# Which of the crystals that contain aluminium meets a set transverse speed of sound

We search 16 crystals that contain aluminium for one with a transverse speed of sound of 2.54 km/s, within 0.10 km/s, computing candidates one by one with LDA in CP2K 2026.2.

The table below lists the mean nearest-neighbour distance for each candidate, as known from earlier calculations.

| candidate | structure | mean nearest-neighbour distance (Å) |
|---|---|---|
| GaAlN2 | P3m1 | 1.8931 |
| ScAlSb2O6 | R3m | 1.9483 |
| Ca2AlSb | Amm2 | 2.9475 |
| ZnAlGaSe4 | I-4 | 2.3983 |
| GaAlAs2 | P-4m2 | 2.4352 |
| AlGa2N3 | I-4m2 | 1.9081 |
| AlGa2Sb3 | I-4m2 | 2.6275 |
| CaAl2 | cubic Laves | 2.9320 |
| Al2InSbP2 | I-4m2 | 2.4520 |
| Al3PN2 | Imm2 | 1.9562 |
| AlN | zinc blende | 1.8761 |
| AlGaSbP | P3m1 | 2.4228 |
| AlInAs2 | R3m | 2.4793 |
| Al3BAs2P2 | Pmm2 | 2.2694 |
| AlBAs2 | R3m | 2.1602 |
| YAlO3 | cubic perovskite | 1.9668 |

For crystals that contain aluminium, earlier results mostly pair a larger mean nearest-neighbour distance with a lower transverse speed of sound. Candidates are picked with this in mind. The first candidate is AlGaSbP, with a transverse speed of sound of 2.89 km/s. The value lies above the target. Next is AlInAs2, whose mean nearest-neighbour distance of 2.4793 Å is larger, and it gives 2.66 km/s. Above target, so we choose a larger mean nearest-neighbour distance. AlGa2Sb3 (2.6275 Å) gives 2.53 km/s. Here the search ends, since this is the crystal that was looked for.